Locating the biaxial strain in the (001) plane at which TiTaRu2 (P4/mmm) reaches a set in-plane stress

Using UPET with PET-MAD-S 1.6, we vary the biaxial strain in the (001) plane for TiTaRu2 (P4/mmm) until its in-plane stress comes to 2.333 GPa, within 0.200 GPa. We can run the calculation at -1, -0.5, +0.5 and +1 %, but not at any other setting.

We start at -0.5 % and obtain -1.160 GPa.
So far the result is too low. It is known that more stretching needs more tensile stress. This points to +1 % as the next setting, which yields 2.466 GPa.
That meets the target of 2.333 GPa within the tolerance. The search ends after two runs.